This search looks for the pressure that gives BAs (zinc blende) a minimum direct gap of 4.18 eV, within 0.01 eV. All runs use G0W0@PBEsol in VASP 6.6.1. Before these calculations, the geometries were relaxed with PBEsol. The choice is limited to 0, 2.5, 5 and 10 GPa. Runs at other settings are not possible.

Run 1, at 0 GPa: 4.11 eV. Run one was at an extreme setting. The value was below the target. Only one direction is left to search. 5 GPa was tried next. Result: 4.16 eV. Right direction, too short a step. Next: 10 GPa. Result: 4.21 eV. Result: no available setting fits. The target of 4.18 eV falls between 5 GPa and 10 GPa. Neither result is within the tolerance. Best result: 5 GPa, with 4.16 eV. A straight line between the two would hit the target near 7.0 GPa.